This study searches among 15 crystals that contain boron for one with a band gap of 2.10 eV, to within 0.10 eV, calculating candidates one by one with vdW-DF-cx in SIESTA 5.4.2. Before these calculations, all structures were relaxed with rev-vdW-DF2.

The mean atomic mass of each candidate is known beforehand and appears in the table below.

```
candidate,structure,mean atomic mass (u)
AlB3N4,Pm,14.43
Al3B2AsN6,P3m1,21.79
GaB3Sb2N2,Pmm2,46.71
In3B5N8,Pmm2,31.91
AlBN2,C2/m,16.45
Al3B3P2N4,P3m1,19.28
B8SbN7,Fmm2,19.14
ScBN2,P3m1,20.95
In3B3P2N4,P3m1,41.24
InBN2,P3m1,38.41
B2PN,P-6m2,16.65
Ga3B3P2N4,P3m1,29.96
Sc3B5N8,Pmm2,18.81
Al3InB2N6,P3m1,25.12
B8PN7,Fmm2,13.47
```

Among crystals that contain boron, a higher mean atomic mass has mostly gone together with a smaller band gap in earlier results, and the search uses this as a guide.

We begin with Sc3B5N8, for which the calculation gives 0.31 eV.

Since the last result is too low, B8PN7 is chosen next for its lower mean atomic mass of 13.47 u. The calculation gives 2.05 eV.

After two runs, the target is reached: B8PN7 gives 2.05 eV, close enough to 2.10 eV.